For ZnS (wurtzite), which isotropic strain gives a band gap of 2.56 eV, within 0.02 eV? I find out by running PBEsol calculations in the unnamed code. I can only run the calculations at -3, -2.4, -1.8, -1.2, -0.6 and 0 %, so the answer must be picked from these settings.

I begin with −0.6 %, which yields 2.24 eV. The value is below the target. With a single run I cannot tell the direction, so I try −1.8 % next and get 2.40 eV. The linear estimate from the last two runs is about −3.00 %. I use −3 %, the nearest available setting, which gives 2.57 eV. This is within the tolerance of the target, so I stop here after three runs.